Question: at which pressure does the density of Si3Ge (Pmm2) reach 3.25 g/cm³, within 0.01 g/cm³? We answer this with Tersoff calculations in LAMMPS 22 Jul 2025. The list of possible settings is fixed: 0, 1, 2, 3 and 4 GPa. Runs at other settings are not possible.

We start at 2 GPa. The result is 3.22 g/cm³.
The search stands at a value that is too low. It is known that pressure raises the density. Following that, the next setting is 3 GPa. It gives 3.25 g/cm³.
That is close enough to 3.25 g/cm³. We stop after two runs.